## A target band gap among films that contain magnesium

We look for a band gap of 1.97 eV, to within 0.10 eV, among 14 films that contain magnesium, calculating the candidates one by one with PBE in VASP 6.6.1. For each candidate, the mean nearest-neighbour distance is available from previous calculations and is listed below.

| candidate | crystal structure | film | mean nearest-neighbour distance (Å) |
|---|---|---|---|
| MgCdS2(11-20) | R-3m | 11.4 Å | 2.54 |
| Mg2BeCd2Te5(11-20) | R3m | 4.5 Å | 2.65 |
| Mg5Zn2W7(100) | – | 12 Å, Zn at the surface | 2.66 |
| CaMgC4(010) | Cm | 7.4 Å | 1.61 |
| Sr2MgWO6(100) | I4/m | 8.4 Å | 2.00 |
| MgCd4TeS4(100) | I-4m2 | 4.3 Å | 2.49 |
| Mg5Se2S3(11-20) | R3m | 4.1 Å | 2.41 |
| Mg3ZnO4(100) | I4/mmm | 8.5 Å | 2.11 |
| MgSiP2(10-10) | R-3m | 4.1 Å | 2.40 |
| MgCdTe2(11-20) | P3m1 | 7.0 Å | 2.78 |
| MgCdSe2(10-10) | P6_3mc | 11.2 Å | 2.56 |
| MgCd3(0001) | P6_3/mmc | 7.6 Å | 3.15 |
| Mg4CdS5(11-20) | R3m | 4.1 Å | 2.38 |
| Mg2ZnAl3(11-20) | – | 9 Å, Zn at the surface | 2.79 |

Earlier results for films that contain magnesium show that those with a larger mean nearest-neighbour distance mostly have a smaller band gap, and we use this to guide the choice.

We start with MgSiP2(10-10), which gives 0.00 eV. The result is below the target, so we pick a crystal with a smaller mean nearest-neighbour distance. CaMgC4(010), at 1.61 Å, gives 2.76 eV. From the last two results, a straight line reaches the target at a mean nearest-neighbour distance of about 1.84 Å. We take Sr2MgWO6(100) (2.00 Å), the nearest remaining candidate, and get 1.91 eV. The value agrees with the target within the tolerance, and the search is complete after three runs.